The question considered is which pressure brings the band gap of Zr2Al2O7 (C2/m) to 3.41 eV, with a tolerance of 0.01 eV. It is answered by PBEsol calculations in VASP. Calculations are available only at the following settings: 0, 4, 8 and 12 GPa.

Starting at 12 GPa, the value obtained is 3.38 eV. A value that is too low at the outermost setting leaves only one direction open. This was the outcome of the first run, and the search continued with 8 GPa, which gave 3.41 eV. With this result the target of 3.41 eV is met within the tolerance, and the search ends.